Crystals that contain silicon: search by minimum direct gap

Which of 14 crystals that contain silicon has a minimum direct gap of 5.84 eV, within 0.20 eV? We calculate the minimum direct gap one candidate at a time with AM05 in SIESTA. We relax the crystal structures with PBEsol before these calculations.

We start from the mean atomic mass, already known for all candidates:

```
candidate  structure  mean atomic mass (u)
ZrHf2SiO8       Pmm2                    50
SiSn             R3m                    73
SiO2            C2/c                    20
Lu2Si2O7        C2/m                    47
Hf5SiN8         R-3m                    74
Si7Ge            R3m                    34
Zr3Si3N8          R3                    34
SiO2          P6_222                    20
KYSi2O6        I-42m                    28
SiO2          P3_221                    20
SiO2        P6_3/mmc                    20
HfSi2GeO8       Imm2                    36
SiGe             R3m                    50
Si3Ge3N8         P-6                    30
```

Earlier results for crystals that contain silicon suggest a rule of thumb. If the mean atomic mass is higher, the minimum direct gap is mostly smaller, and this steers the search.

We start with HfSi2GeO8, which gives 2.51 eV.

We need a higher result, so we take SiO2 (P6_222), with a lower mean atomic mass of 20 u. The calculation gives 5.89 eV.

So this crystal is the one we look for, found after two runs.